How the biaxial strain in the (0001) plane controls the mean nearest-neighbour distance of ZnIn2SiO6 (R-3)

Here the task is to find which biaxial strain in the (0001) plane gives ZnIn2SiO6 (R-3) a mean nearest-neighbour distance of 1.922 Å, within 0.002 Å, and PBE calculations in VASP do the work. Keep in mind, though, that runs are possible at 0, +1, +2 and +3 % and nowhere in between.

First we try 0 %. That gives 1.912 Å.

The value so far is too low, and since stretching a crystal usually moves its atoms apart, the next setting to try is +2 %, which gives 1.932 Å.

Following a straight line through the last two results lands us near +1.0 %. Running at the closest setting, +1 %, we get 1.922 Å.

This lands close enough to 1.922 Å, so we are done after three runs.